Our question is simple to state: what pressure brings the lattice parameter a of Cu4I3Cl (Cm) to 15.143 Å, to within 0.010 Å? Calculations with PET-OMat-S+D3(BJ) in UPET 0.3.1 will tell us. Runs are available at 0, 0.5, 1 and 2 GPa and at no other settings.

We start at 0 GPa and get 15.196 Å. Our current value is too high. Because pressure usually shortens the lattice parameters, the next run uses 0.5 GPa, and the result is 15.144 Å. This result is close enough to the target, so the search stops after two runs.